# Target maximum zone-centre phonon frequency without LO shift among crystals of space group Fm-3m

This page records a search among 12 crystals of space group Fm-3m for a maximum zone-centre phonon frequency without LO shift of 333.8 cm⁻¹, with a tolerance of 30.0 cm⁻¹. Each candidate is calculated in turn with PBE in the unnamed code. The table below lists the volume per atom for each candidate, taken from earlier calculations.

```
candidate  volume per atom (Å³)
Cs2CdMoF6                25.006
KHf2TiO6                 13.875
Cs2PtCl6                 33.032
Cs2InCuI6                40.912
ScPb2BiO6                14.580
Cs2ScCuI6                39.870
NiAu7                    17.147
Fe3Pb                    14.505
Mg2TaAlO6                11.117
NiCu6Pt                  12.370
Cs2LiYCl6                29.945
Rb2TaCl6                 30.465
```

The choice is guided by earlier results for crystals of space group Fm-3m, in which candidates with a larger volume per atom mostly have a lower maximum zone-centre phonon frequency without LO shift.

The search begins with KHf2TiO6, giving 868.5 cm⁻¹. This is above the target, so we move to a crystal with a larger volume per atom, namely Cs2PtCl6 (33.032 Å³), which gives 317.1 cm⁻¹. That makes this the crystal we were after, and the search is complete.